**Identification of a crystal with the required electron affinity among films with (11-20) faces**

Among 13 films with (11-20) faces, one with an electron affinity of 3.941 eV within 0.050 eV is searched for. Each candidate is calculated in turn with HSE06 using VASP. Structures relaxed beforehand with PBE were used.

From previous calculations, the band gap is available for each candidate. These values are given below.

| candidate | crystal structure | film | band gap (eV) |
|---|---|---|---|
| ZnGeN2(11-20) | R3m | 8.1 Å | 1.26 |
| In2SbP(11-20) | P3m1 | 4.4 Å | 2.27 |
| SiGe(11-20) | P-3m1 | 9.9 Å, H-capped | 1.77 |
| Al2AsP(11-20) | R3m | 13.9 Å | 1.60 |
| Mg2AsI(11-20) | R3m | 8.8 Å | 2.00 |
| Al5As2P3(11-20) | R3m | 7.9 Å | 1.99 |
| GaIn2SbP2(11-20) | P3m1 | 4.3 Å | 2.22 |
| ScGaN2(11-20) | P3m1 | 5.1 Å | 2.53 |
| In2BiSb(11-20) | – | 7 Å, Bi at the surface | 0.65 |
| SiGeSn3C3(11-20) | R3m | 3.6 Å | 0.48 |
| CdPbTeSe(11-20) | R3m | 4.4 Å | 2.73 |
| Ge2PbTe3(11-20) | – | 13 Å, Pb at the surface | 0.86 |
| GaIn2Sb2As(11-20) | P3m1 | 9.0 Å | 1.35 |

Among films with (11-20) faces, a larger band gap has mostly been found together with a smaller electron affinity in earlier calculations, and the search is guided accordingly. The first candidate is Ge2PbTe3(11-20), with an electron affinity of 3.576 eV. Too low. A smaller band gap is chosen next, that of SiGeSn3C3(11-20) (0.48 eV), which yields 4.123 eV. A linear estimate from the last two results places the target near a band gap of 0.61 eV. The closest remaining candidate, In2BiSb(11-20) at 0.65 eV, yields 4.015 eV. For the target of 3.941 eV, the search was concluded without a result. It is inferred from the computed values and the search rule that a band gap between 0.65 eV and 0.86 eV would be needed. No untried candidate is found in that window. The closest computed value, 4.015 eV, belongs to In2BiSb(11-20).